Which biaxial strain in the (0001) plane gives La4ZrSi2O12 (R-3) a density of 6.81 g/cm³, within 0.01 g/cm³? We address this with PBEsol calculations in VASP 6.6.1. Calculations are available only at -2.4, -1.6, -0.8 and 0 %.

We begin with 0 %, which gives 6.72 g/cm³. The result to date is too low. The next step follows from the fact that stretching a crystal usually lowers its density. Setting −0.8 % gives 6.78 g/cm³. The last step went the right way but not far enough. We continue to −2.4 %. It gives 6.91 g/cm³. The values at −2.4 % and −0.8 % lie on either side of the target. A run at −1.6 % in between yields 6.85 g/cm³. Between −1.6 % and −0.8 %, two neighbouring settings, the result passes the target of 6.81 g/cm³. Both results lie outside the tolerance. With 6.78 g/cm³, −0.8 % is the closer of the two. The target would be reached at roughly −1.14 % on a straight line.